We searched 10 crystals of three elements for a cohesive energy of 3.432 eV/atom within 0.060 eV/atom, running AFQMC in the unnamed plane-wave code on one candidate at a time. Before these calculations, the crystal structures were relaxed with HSE06.

For guidance, the mean atomic mass was already available for every candidate, as listed.

| candidate | mean atomic mass (u) |
|---|---|
| AsNO (I2_12_12_1) | 35.0 |
| Ga2SbP (P-4m2) | 73.0 |
| CdCN2 (R-3m) | 38.1 |
| SbNO (I2_12_12_1) | 50.6 |
| CaCu2S2 (P-3m1) | 46.3 |
| MgCdS2 (P3m1) | 50.2 |
| AlCuS2 (R-3m) | 38.7 |
| B2AsP (Cm) | 31.9 |
| ZnSiP2 (P-4m2) | 38.9 |
| PNO (I2_12_12_1) | 20.3 |

The choice was guided by earlier results for crystals of three elements: a higher mean atomic mass mostly went with a lower cohesive energy. For the first candidate, PNO, the cohesive energy came out as 4.929 eV/atom. Since the result was too high, we chose SbNO, with a higher mean atomic mass of 50.6 u. It gave 3.444 eV/atom. This was the crystal being looked for, and the search ended there.